The task is to pick, from 8 crystals of space group I4/m, the one whose maximum atomic spin moment is 1.629 μB within 0.030 μB. We work through the candidates one by one, using PBE in VASP 6.6.1.

The table below lists the density of states at the Fermi level of each candidate, taken from earlier calculations.

| candidate | DOS at the Fermi level (states/eV per atom) |
|---|---|
| Lu2ScTiO6 | 0.46 |
| TiRuPb2O6 | 0.26 |
| Y2ScTiO6 | 0.44 |
| La2ScTiO6 | 0.47 |
| Ca2TiRuO6 | 0.26 |
| Sr2NiIrO6 | 0.19 |
| Sr2TiRuO6 | 0.23 |
| Sr2ZrRuO6 | 0.29 |

Among crystals of space group I4/m, earlier results show that the maximum atomic spin moment is mostly smaller when the density of states at the Fermi level is higher. This guides our choice of candidate.

The first candidate is Sr2ZrRuO6, and its maximum atomic spin moment comes out as 1.408 μB.

Since the value falls short, we look for a lower density of states at the Fermi level. Sr2TiRuO6 has 0.23 states/eV per atom, and its result is 1.388 μB.

The rule of thumb did not hold for Sr2TiRuO6, whose result moved away from the target. Other things besides the density of states at the Fermi level play a role, so the search goes on. We are below the target, so we go to Sr2NiIrO6, whose density of states at the Fermi level of 0.19 states/eV per atom is lower. This gives 1.645 μB.

This crystal matches the target closely enough, and the search is complete.